I looked for a crystal among 9 crystals with the zinc-blende structure whose lattice parameter a is 5.45 Å to within 0.04 Å, computing one at a time with SevenNet-l3i5 in SevenNet. Each candidate's mean atomic mass is known in advance:

```
candidate  mean atomic mass (u)
BN                         12.4
RhGe                       87.8
InN                        64.4
NbC                        52.5
CuS                        47.8
AlN                        20.5
ZnSe                       72.2
BP                         20.9
GaN                        41.9
```

The choice uses a trend from earlier results for crystals with the zinc-blende structure: where the mean atomic mass is higher, the lattice parameter a is mostly larger too. I started with GaN. Its lattice parameter a comes out as 4.55 Å. Fell short. Next, RhGe, whose mean atomic mass is higher at 87.8 u, gives 5.43 Å. It matches 5.45 Å, which ends the search after two runs.